Question: for which pressure is the lattice parameter a of MgCdSn2S4 (Cmmm) equal to 7.7389 Å, within 0.0100 Å? I settle it with calculations at the r2SCAN level in VASP. I can only carry out calculations at 0, 2, 4, 6 and 8 GPa and at no other setting.

The first run, at 0 GPa, gives 7.9154 Å.

4 GPa is the next setting I try, because the value is too high and pressure usually shortens the lattice parameters. It yields 7.7874 Å.

A linear estimate from the last two runs puts the target at about 5.5 GPa. I use the nearest setting, 6 GPa, and obtain 7.7331 Å.

That is close enough to the target of 7.7389 Å, and I stop.